# Target mean nearest-neighbour distance for Ti2FeSe2S2 (C2/m): a search over pressure

The aim of this search is to find the pressure at which the mean nearest-neighbour distance of Ti2FeSe2S2 (C2/m) reaches 2.32 Å, within 0.01 Å. Each setting is checked by a calculation with PBEsol in GPAW. Runs are possible only at the following settings: 0, 5, 10 and 20 GPa.

The search begins at 0 GPa, where the calculation gives 2.35 Å.
It is known that pressure usually brings the atoms closer together. With the value so far too high, the workflow continues on the side this indicates and calculates 5 GPa, which yields 2.32 Å.
This meets the target within the allowed tolerance, and the search ends with two runs in total.